Search of crystals with the rutile structure for a given band gap

Target: band gap of 9.033 eV, tolerance 0.100 eV, among 8 crystals with the rutile structure. Band gap is computed per candidate, using HSE06@PBE in GPAW 26.7.0. Before this step, each structure was relaxed with r2SCAN.

Candidates with their known mean atomic mass:

| candidate | mean atomic mass (u) |
|---|---|
| PbBr2 | 122.3 |
| CaCl2 | 37.0 |
| CaBr2 | 66.6 |
| SrBr2 | 82.5 |
| CdF2 | 50.1 |
| CdCl2 | 61.1 |
| CaI2 | 98.0 |
| CaF2 | 26.0 |

Earlier results on crystals with the rutile structure show a trend: where mean atomic mass is higher, band gap is mostly smaller. Candidates are chosen with this in mind. Run 1, CaI2: 4.585 eV. The result is below target, so CaCl2, with a lower mean atomic mass of 37.0 u, is next. It gives 6.995 eV. Result too low. Next candidate CaF2, mean atomic mass 26.0 u, lower than before. Result 9.030 eV. The result is close enough to 9.033 eV, so this crystal is the one. Search finished.